Screening of crystals that contain sulfur for a given minimum direct gap

Target: minimum direct gap of 3.77 eV (tolerance 0.10 eV). Candidates: 9 crystals that contain sulfur. Method: G0W0@HSE06, VASP 6.6.1, one candidate per run. Crystal structures were relaxed with HSE06 before these calculations. Mean atomic mass of the candidates, known in advance:

```
candidate	mean atomic mass (u)
Ga2Cu2Se3S (C2)	66.9
Mg4Te3S (Cm)	64.0
CaAg2S2 (P-3m1)	64.0
ZnS (P6_3mc)	48.7
ZnS (zinc blende)	48.7
CuInS2 (I-42d)	60.6
ZnS (wurtzite)	48.7
TiPbS3 (P4mm)	70.2
GaAuS2 (I-42d)	82.7
```

Among crystals that contain sulfur, a higher mean atomic mass has mostly gone with a smaller minimum direct gap in earlier results, and the search uses this.

1. TiPbS3 is calculated first. Result: 1.82 eV.
2. The result falls short of the target. The next choice, ZnS (P6_3mc), has a lower mean atomic mass of 48.7 u and gives 3.76 eV.

This crystal fits the search, which ends after two runs.